At which pressure does the lattice parameter a of Ge5PbC2 (P3m1) reach 3.233 Å, within 0.009 Å? PBEsol calculations in GPAW answer this. Calculations are available only at the following settings: 0, 4, 8 and 16 GPa.

A first run is made at 0 GPa. It gives 3.283 Å. It is known that pressure usually shortens the lattice parameters. As the value is too high, the search moves to 8 GPa and obtains 3.201 Å.

The last two runs, joined by a straight line, meet the target at about 4.9 GPa. The run at 4 GPa, the nearest available, gives 3.238 Å. The target of 3.233 Å is thus met within the tolerance, and the search stops here.

The runs appear in the table below in the order in which they were carried out.

| pressure (GPa) | a (Å) |
|---|---|
| 0 | 3.283 |
| 8 | 3.201 |
| 4 | 3.238 |